The question is which biaxial strain in the (100) plane brings the density of AlIn2N3 (Cmc2_1) to 5.96 g/cm³, within 0.01 g/cm³. Calculations with PBEsol in VASP answer it. Runs are possible only at 0, +0.75, +1.5 and +2.25 %.

At 0 %, the first result is 6.07 g/cm³. So far the result is too high. Since stretching a crystal usually lowers its density, the next setting is +0.75 %. It gave 6.02 g/cm³. Fitting a straight line to the last two points puts the target at about +1.65 %. The run at +1.5 %, the nearest option, gives 5.96 g/cm³. The value falls inside the tolerance. The search took three runs in all.

Below is the full list of runs, from first to last.

```
strain (%)  density (g/cm³)
0                      6.07
0.75                   6.02
1.5                    5.96
```